Using PET-OMat-S in UPET 0.3.1, we go through 11 crystals that contain indium one at a time, looking for a mean nearest-neighbour distance of 2.562 Å within 0.030 Å. We start from the known mean atomic mass of each candidate:

| candidate | mean atomic mass (u) |
|---|---|
| Ga3In4As6P (R3m) | 82 |
| AlGa4InN6 (P3m1) | 42 |
| BaInCuH6 (F-43m) | 36 |
| Li2AlInI6 (Fm-3m) | 92 |
| Zn2InCuS4 (I-42m) | 55 |
| Ga5InSbAs2P3 (Pm) | 69 |
| In2WMoAs2 (C2/m) | 110 |
| MgIn2Se4 (I-42m) | 81 |
| Al2In5Sb2P5 (R3m) | 73 |
| AlIn3Bi2As2 (Cm) | 117 |
| In2PN (P-3m1) | 69 |

Among crystals that contain indium, a higher mean atomic mass mostly goes with a larger mean nearest-neighbour distance, according to earlier results. That helps us pick the next candidate.

Our first calculation, for MgIn2Se4, gives 2.619 Å.

Since the result is above the target, we pick Al2In5Sb2P5, with a lower mean atomic mass of 73 u. Result: 2.534 Å.

Close enough to 2.562 Å. This crystal is the one we were after.